This page records a search among 11 crystals of three elements for a volume per atom of 11.843 Å³, with a tolerance of 0.600 Å³. Each candidate is calculated in turn with r2SCAN in the unnamed plane-wave code. Below, each candidate is listed with its known mean atomic mass.

```
candidate	structure	mean atomic mass (u)
CaZn2Sb2	P-3m1	82.9
Al2Pt9Ge	P4/mmm	156.9
CoRuMo2	P4/mmm	88.0
TaNb3B4	Pm-3m	62.9
AlAgO2	P3m1	41.7
In3TlS4	I-42m	84.6
Al6PtRu5	C2/m	71.9
Ti2ZnSn	Pmmm	70.0
CaLa3Sn2	P-3m1	115.7
FeAsSe	P2_1/c	69.9
YAl4N5	C2/m	26.7
```

For crystals of three elements, previous results suggest that the volume per atom is usually larger when the mean atomic mass is higher. This steers the search.

The search begins with Ti2ZnSn, giving 17.131 Å³. Since the value is too high, a crystal with a lower mean atomic mass comes next. That is AlAgO2, at 41.7 u, and it yields 10.688 Å³. This is below the target, so we move to a crystal with a higher mean atomic mass, namely TaNb3B4 (62.9 u), which gives 12.185 Å³. This is the crystal in question, found after three runs.